Finding the pressure at which TiAl3 (I4/mmm) has the desired density

Calculations with PET-OMAD-S, run in UPET, are used to find the pressure that gives TiAl3 (I4/mmm) a density of 3.611 g/cm³ within 0.009 g/cm³. Runs may be made at 0, 1.5, 3, 4.5 and 6 GPa. No other settings are possible.

The initial run at 4.5 GPa gives a value of 3.571 g/cm³.

It is known that pressure raises the density. With the current value too low, this points to 6 GPa as the next setting, which gives 3.615 g/cm³.

The result lies within the tolerance of the target value, so the search is complete after two runs.

For exactly 3.611 g/cm³, interpolation between the runs gives a setting of about 5.86 GPa.